We want the strain along [010] under uniaxial stress at which NiCu2Sn (Amm2) has a volume per atom of 13.821 Å³, to within 0.007 Å³. The runs use SevenNet-0 in SevenNet. The available settings are -2.4, -1.2, 0, +1.2 and +2.4 %. There are no runs at any other setting.

First run, at 0 %: 13.809 Å³. Current value: too low. The physics says that stretching a crystal usually gives it more volume, so the next setting is +2.4 %, and it yields 13.875 Å³. The target is bracketed by 0 % and +2.4 %. The run at +1.2 %, between them, gives 13.842 Å³. 0 % and +1.2 % are neighbouring settings, and the target of 13.821 Å³ lies between their results. Neither result is within the tolerance, so no setting qualifies. The closest is 0 %, at 13.809 Å³. A straight line between the two results reaches 13.821 Å³ at about +0.4 %.